# Biaxial strain in the (001) plane and the strain normal to the plane of ZrHf3N4 (Cmmm)

The aim is to find the biaxial strain in the (001) plane at which ZrHf3N4 (Cmmm) has a strain normal to the plane of -1.077 % within 0.100 %, using PBEsol calculations in VASP 6.6.1. Runs are available only at -1.5, -0.75, +0.75 and +1.5 %.

The search starts at -1.5 %, where the value is 1.089 %.

Because a crystal that is stretched in a plane usually gets thinner across it, a value that is too high calls for a move toward +0.75 %. That run gives -0.526 %.

The last two results, joined by a straight line, point to about +1.52 %. We run the nearest available setting, +1.5 %, and obtain -1.041 %.

This meets the target of -1.077 % within the allowed deviation. No further runs are needed.